Finding the thickness of a film with (10-10) faces that gives HgTe (wurtzite) a chosen band gap

We want to find the thickness of a film with (10-10) faces at which HgTe (wurtzite) has a band gap of 0.723 eV, within 0.040 eV. To find it, we use calculations with PBE, carried out in SIESTA. Before these calculations, the structures had been relaxed with another method, PBEsol. Calculations are available only at the following settings: 4, 8, 12 and 15.9 Å.

The first run, at 8 Å, gives 1.001 eV. This lies above the target. To learn which way the value moves, we add a run at 15.9 Å, and it gives 0.488 eV. One of the runs at 8 Å and 15.9 Å is above the target and the other below, so 12 Å, between them, comes next. It gives 0.701 eV. This lies close enough to the target, and we stop here.